Finding the right pressure for a target band gap of GaInCu2O4 (P-3m1)

For GaInCu2O4 (P-3m1), which pressure brings the band gap to 1.95 eV, give or take 0.01 eV? We find out by running HSE06 in VASP. For the structures, we relied on a prior relaxation with PBEsol. Calculations can be done at 0, 3, 6, 9 and 12 GPa and at no other settings.

A first run at 0 GPa comes out at 1.87 eV. We started at the edge of the range and landed too low. From here the search can only go one way, so we try 6 GPa. This gives 2.01 eV. From a linear estimate, the target should lie near 3.4 GPa. The closest setting available is 3 GPa, giving 1.95 eV. That is within the tolerance, so the search ends here after three runs.